## Which strain along [010] under uniaxial stress gives Cs2Tl2Br3Cl3 (Fmm2) the density we want?

The goal is to find the strain along [010] under uniaxial stress that brings the density of Cs2Tl2Br3Cl3 (Fmm2) to 4.514 g/cm³, with a tolerance of 0.005 g/cm³. Each run is an r2SCAN calculation in VASP. The settings you can choose from are -1.6, -0.8, 0, +0.8 and +1.6 %, and nothing in between can be run.

Starting at 0 %, we obtain 4.537 g/cm³. At this point the result is too high, and stretching a crystal usually lowers its density. The search therefore continues with +1.6 %, which yields 4.490 g/cm³. Fitting a straight line through the last two runs gives about +0.78 % for the target. The next run is therefore at +0.8 %, the nearest available setting, and gives 4.514 g/cm³. This lies within the tolerance of the target, so no further runs are needed.